Target: a volume per atom of 11.8 Å³, within 0.1 Å³. Candidates: 10 crystals that contain cobalt. Method: PBEsol in VASP, one candidate per run. The mean atomic mass is already known for every candidate:

| candidate | structure | mean atomic mass (u) |
|---|---|---|
| Fe5Co3NiPt | P4mm | 71 |
| Fe2CoNi2Pt3 | Fmm2 | 109 |
| Al2CoPt | P2/m | 77 |
| La3Al2CoO9 | P4/mmm | 45 |
| Fe4CoPd | Pm | 65 |
| Co2Ag2SiGe3 | Pm | 72 |
| Fe4CoNi2Pt | P4/mmm | 74 |
| FeCoPt2 | P4mm | 126 |
| Fe3Co | Fm-3m | 57 |
| MnCo2 | CdI2 type | 58 |

The choice draws on earlier results for crystals that contain cobalt: there, a higher mean atomic mass usually comes with a larger volume per atom.

The search starts with Fe2CoNi2Pt3, which gives 12.6 Å³. Above the target. Next is Al2CoPt, whose mean atomic mass is lower at 77 u, giving 12.8 Å³. For Al2CoPt, the result moved away from the target. The mean atomic mass is only a rough guide, and another candidate comes next. A lower mean atomic mass should lower the result, so Fe3Co (57 u) follows and gives 11.0 Å³. By a linear estimate from the last two results, the target lies near a mean atomic mass of 66 u. The closest candidate left is Fe4CoPd (65 u), which yields 11.8 Å³. The search ends here. This crystal meets the target of 11.8 Å³.